### A target volume per atom among crystals that contain indium

Calculations with PET-MAD-S 1.6 in UPET 0.3.1 are made, candidate by candidate, to find which of 15 crystals that contain indium reaches a volume per atom of 20.926 Å³ within 0.700 Å³. Values of mean atomic mass, already known, are tabulated for the candidates below.

```json
[
  {"candidate": "Sc2Al2InN5 (R-3m)", "mean atomic mass (u)": 32.9},
  {"candidate": "Ga3In5N8 (Cmm2)", "mean atomic mass (u)": 56.0},
  {"candidate": "InAuS3 (C2/c)", "mean atomic mass (u)": 81.6},
  {"candidate": "Al5InSb2As4 (Pm)", "mean atomic mass (u)": 66.1},
  {"candidate": "In6SbAs3P2 (Cm)", "mean atomic mass (u)": 91.4},
  {"candidate": "ZnGaInTe4 (I-4)", "mean atomic mass (u)": 108.6},
  {"candidate": "MgInAg2 (Heusler)", "mean atomic mass (u)": 88.7},
  {"candidate": "GaIn5SbN5 (P3m1)", "mean atomic mass (u)": 69.6},
  {"candidate": "In4AsP3 (Cm)", "mean atomic mass (u)": 78.4},
  {"candidate": "In2SbAs (R3m)", "mean atomic mass (u)": 106.6},
  {"candidate": "AlGaIn2N4 (R3m)", "mean atomic mass (u)": 47.8},
  {"candidate": "AlIn2SbP2 (P-3m1)", "mean atomic mass (u)": 73.4},
  {"candidate": "Al2In2BAs5 (R3m)", "mean atomic mass (u)": 66.9},
  {"candidate": "GaIn5P6 (Cm)", "mean atomic mass (u)": 69.1},
  {"candidate": "Ga3In3Sb2As4 (Cm)", "mean atomic mass (u)": 91.4}
]
```

Among crystals that contain indium, a higher mean atomic mass has mostly gone with a larger volume per atom in earlier results. The choice of candidate is guided by this.

1. The search starts with ZnGaInTe4, which gives 32.233 Å³.
2. As the last value lies above the target, AlIn2SbP2, with a lower mean atomic mass of 73.4 u, follows. It yields 21.404 Å³.

The target of 20.926 Å³ is met, so this is the crystal that was looked for.